## Which of the crystals that contain aluminium has the wanted basal-plane lattice thermal conductivity at 300 K

Out of 8 crystals that contain aluminium, we want the one with a basal-plane lattice thermal conductivity at 300 K of 81.7 W/(m K), within 3.0 W/(m K). Calculations use PET-MAD-S 1.6 in UPET and treat one candidate at a time. Earlier calculations give the Debye temperature of each candidate, as listed in the table below.

```
candidate	structure	elastic Debye temperature (K)
AlIn2AsP2	P3m1	307
AlIn5As2P4	P3m1	280
InAlSb2	R3m	222
AlGa5As2P4	P3m1	391
Al2GaIn2Sb5	R3m	226
AlInBi2	R3m	182
Al3GaInP5	R3m	435
AlB2N3	I-4m2	1384
```

Earlier results for crystals that contain aluminium show that those with a higher Debye temperature mostly have a higher basal-plane lattice thermal conductivity at 300 K. We use this to decide which candidate to try next. The first candidate is AlIn5As2P4, and its basal-plane lattice thermal conductivity at 300 K comes out as 15.9 W/(m K). The result is below target, so Al3GaInP5, with a higher Debye temperature of 435 K, is next. It gives 44.6 W/(m K). With the value too low, the next choice is AlB2N3, which has a higher Debye temperature of 1384 K and gives 231.2 W/(m K). The search ends here without a match. From the results so far and the rule we used to guide the search, the crystal we want should have a Debye temperature between 435 K and 1384 K, but none of the untried candidates falls in that range. The closest result was that of Al3GaInP5, at 44.6 W/(m K).